Search over 10 crystals that contain magnesium. Target band gap: 2.17 eV within 0.09 eV. Each candidate is a separate PBEsol calculation in VASP 6.6.1. Relaxation of the structures preceded these runs and used r2SCAN. Known mean atomic mass of each candidate:

| candidate | mean atomic mass (u) |
|---|---|
| La2MgInAg4 (P4/mmm) | 106 |
| Mg3Zn2Cd3S8 (Pm) | 50 |
| MgO (rock salt) | 20 |
| LaMgAg2 (Heusler) | 95 |
| MgRuP2 (R3m) | 47 |
| MgCdSe2 (R3m) | 74 |
| MgS2 (R-3m) | 29 |
| Mg4Zn2CdO7 (C2/m) | 32 |
| MgHfAl2O6 (P4/mmm) | 35 |
| Mg4Zn3O7 (C2/m) | 29 |

Earlier results for crystals that contain magnesium show a trend. Those with a higher mean atomic mass mostly have a smaller band gap. This guides the choice of the next candidate.

The search starts with MgCdSe2, which gives 1.21 eV. The result is below the target. MgRuP2 has a lower mean atomic mass (47 u) and is tried next. It gives 0.00 eV. Unexpected: MgRuP2 ends up further from the target. The mean atomic mass is not the whole story. The search continues. To bring the value up, MgO is chosen for its lower mean atomic mass of 20 u. It yields 4.69 eV. The two latest results on a straight line point to a mean atomic mass near 35 u. Of the remaining crystals, MgHfAl2O6 is closest, with 35 u. It gives 2.20 eV. This is the crystal that was looked for. The search ends here.